Finding the share of Sb replaced by Bi that gives Sb2TeSe2 (R3m) a chosen lattice parameter a

We want to find the share of Sb replaced by Bi at which the lattice parameter a of Sb2TeSe2 (R3m) comes to 7.173 Å, to within 0.010 Å, and use r2SCAN+D3(BJ) calculations in the unnamed plane-wave code for this purpose. Runs exist for 0, 25, 50, 75 and 100 % and for no other settings, so the question has to be answered on this grid.

A first calculation at 75 % yields 7.275 Å.

That is too high, and a single run does not show which way to move, so a second run follows at 100 %. It gives 7.314 Å.

The linear estimate from the last two runs is about 10 %. The nearest available setting is 0 %, and there the value is 7.124 Å.

Drawing a straight line through the last two results, we expect the target near 26 %. We run the closest available setting, 25 %, and obtain 7.177 Å.

With this value inside the tolerance, the search is complete after four runs.

All of the runs discussed so far are collected in the following table in the order they were carried out.

```
share replaced (%)  a (Å)
75                  7.275
100                 7.314
0                   7.124
25                  7.177
```